Here we go through 13 crystals that contain silicon, calculating the mean nearest-neighbour distance of one at a time with LDA in GPAW 26.7.0, until one reaches 2.536 Å within 0.030 Å. For guidance, the table below gives the known mean atomic mass of each candidate.

```
candidate      structure  mean atomic mass (u)
MoSiGe            Pmn2_1                    66
Si3N4              Fd-3m                    20
ZrTaSiGe            Pmm2                    93
NiSi                Pnma                    43
Si3Ge8C               Pm                    56
SiGe7                 R3                    67
Mo6SiGe             Pm-3                    85
TaSiC2              Pmm2                    58
MnCo2Si          Heusler                    50
ZrWSi2              Pmmm                    83
Sc4ZrHfSi2O14         Cm                    33
CoNiSiGe          Pmc2_1                    55
TiSi           rock salt                    38
```

Earlier work on crystals that contain silicon shows that their mean nearest-neighbour distances mostly grow with their mean atomic masses, so the mean atomic mass of a candidate is a fair guide to its mean nearest-neighbour distance. For TiSi, the first candidate, the mean nearest-neighbour distance is 2.500 Å. That falls short. A crystal with a higher mean atomic mass is next, namely NiSi at 43 u, giving 2.246 Å. With NiSi, we moved away from the target, which the rule of thumb did not predict. The mean atomic mass alone does not decide the outcome. The search continues. Since the value is too low, we move to MoSiGe, which has a higher mean atomic mass (66 u). The result is 2.518 Å. So this is the crystal that matches the target of 2.536 Å, and the search ends.